## Search among crystals of space group I-4 that contain tellurium for a crystal with a prescribed band gap

The aim was to identify, among 14 crystals of space group I-4 that contain tellurium, a crystal whose band gap equals 0.92 eV to within 0.09 eV. Calculations at the r2SCAN level were run with VASP 6.6.1 for one candidate at a time. The candidates are listed below together with their formation energy, taken from earlier calculations.

| candidate | formation energy (eV/atom) |
|---|---|
| Li2AlInTe4 | −0.8289 |
| AlInAg2Te4 | −0.4076 |
| Be4HgTe5 | −0.3895 |
| Sr2WTeO8 | −2.4314 |
| Zn5Te4Se | −0.6145 |
| MgAg2SiTe4 | −0.3444 |
| Cd5Te4Se | −0.5972 |
| Hg5Te4Se | −0.2010 |
| CdCuAgSiTe4 | −0.2279 |
| Sc2CdTe4 | −0.9754 |
| CdHg4Te4Se | −0.2713 |
| GaInHgTe4 | −0.3835 |
| AlCdAgHgTe4 | −0.4069 |
| ZnHg4Te4Se | −0.2749 |

In earlier results for crystals of space group I-4 that contain tellurium, candidates with a higher formation energy mostly showed a smaller band gap. The search is directed accordingly.

For Zn5Te4Se, calculated first, the result was 1.75 eV.

A result above the target was obtained, so Hg5Te4Se was selected, having a higher formation energy of −0.2010 eV/atom. The calculation gave 0.00 eV.

A linear estimate from the last two results indicated a formation energy of about −0.4184 eV/atom. The nearest remaining candidate, AlInAg2Te4 (−0.4076 eV/atom), yielded 1.06 eV.

A linear estimate from the last two results placed the target at a formation energy of about −0.3803 eV/atom. The nearest candidate left was GaInHgTe4 (−0.3835 eV/atom), which gave 0.84 eV.

This crystal meets the tolerance and is recorded as the result of the search, which required four runs.